The target was an elastic constant C12 of 115 GPa, within 7 GPa, among 13 crystals of space group P-6m2. Calculations used MACE-MPA-0 in MACE 0.3.16, one candidate at a time. The mean nearest-neighbour distance of each candidate was known from earlier calculations and is listed below.

| candidate | mean nearest-neighbour distance (Å) |
|---|---|
| HgRu4Pb | 2.627 |
| Ti4AlAsC2 | 2.282 |
| Nb4VC2N3 | 2.202 |
| Zr3MoN4 | 2.260 |
| TiTaN2 | 2.186 |
| Sc2GaInO6 | 2.056 |
| Co3Ni3WMo | 2.517 |
| Li3Ga2Ag3 | 2.810 |
| GaNi3Bi | 2.436 |
| TaV3C4 | 2.028 |
| Mn6AuIr | 2.567 |
| TaV2N3 | 2.112 |
| Fe2SnPb | 2.693 |

Earlier results for crystals of space group P-6m2 showed that those with a larger mean nearest-neighbour distance mostly had a lower elastic constant C12. This trend guided the choice of candidates.

The search began with Sc2GaInO6, which gave 154 GPa. Too high. A larger mean nearest-neighbour distance was sought, and Nb4VC2N3, at 2.202 Å, gave 246 GPa. With Nb4VC2N3 the result moved away from the target, contrary to the rule of thumb. More than the mean nearest-neighbour distance was involved, so the search went on. Since the value exceeded the target, Fe2SnPb was chosen for its larger mean nearest-neighbour distance of 2.693 Å. Its result was 82 GPa. Linear estimate of the mean nearest-neighbour distance at the target: about 2.594 Å. Nearest remaining candidate: Mn6AuIr (2.567 Å). Result: 15 GPa. The result for Mn6AuIr moved away from the target, against the rule of thumb, so the mean nearest-neighbour distance was not all that counted. The search continued. Since the value fell short of the target, Zr3MoN4 was chosen for its smaller mean nearest-neighbour distance of 2.260 Å. Its result was 146 GPa. From the last two points, a straight line gave about 2.333 Å for the mean nearest-neighbour distance at the target. Ti4AlAsC2, with 2.282 Å, was nearest among those left and gave 112 GPa. The match was found here, after six runs.